**Finding the biaxial strain in the (100) plane that gives Cu3PTe4 (I-42m) the wanted strain normal to the plane**

The question was at which biaxial strain in the (100) plane the strain normal to the plane of Cu3PTe4 (I-42m) comes to −1.18 %, within 0.20 %. I answered it by calculations with MACE-MPA-0 in MACE. As it stands, we can compute results at -2, -1, +1 and +2 % and at no other settings.

The starting point was +2 %, where the result was −2.44 %.

It is known that a crystal that is stretched in a plane usually gets thinner across it. As the value was too low, the next run used +1 %, and the result was −1.24 %.

As this is within the tolerance, no further runs were needed. The search took two runs in total.